At which share of Si replaced by Sb does the distance to the site's neighbours of TiPdPt2Si4 (Pm) come to 2.7681 Å, within 0.0100 Å? The question was answered with r2SCAN calculations carried out in VASP. Runs are available at 0, 6.25, 12.5 and 25 % and at no other settings, which means the setting in question can only be one of these.

At 0 %, the first value obtained is 2.6026 Å. The first run sat at one end of the available settings, and its value came out too low. That left settings on one side only, so the search moved to 12.5 %, which gave 2.7450 Å. The result moved toward the target without reaching it, so the search goes on to 25 %, where the value is 2.7926 Å. Here the search stops short of success: the target 2.7681 Å lies between the results for 12.5 % and 25 %, with no setting in between, and neither result is within the tolerance. The closer one is 12.5 %, at 2.7450 Å, and linear interpolation suggests about 18.6 %.